The strain along [001] under uniaxial stress is sought at which the density of W3MoTe4Se4 (Pmm2) reaches 9.22 g/cm³, within 0.01 g/cm³. This is answered by calculations with PET-OMat-S+D3(BJ) in UPET 0.3.1. No settings other than -3, -2, -1 and 0 % can be used for the runs.

The starting point is 0 %. There, 9.07 g/cm³ is found. −1 % is chosen next. The reason is that the current value is too low and stretching a crystal usually lowers its density. The run at −1 % gives 9.12 g/cm³. The target is placed at about −3.0 % by a straight line through the last two runs. The run at −3 %, the nearest setting, gives 9.22 g/cm³. The tolerance is met, so no further runs are needed.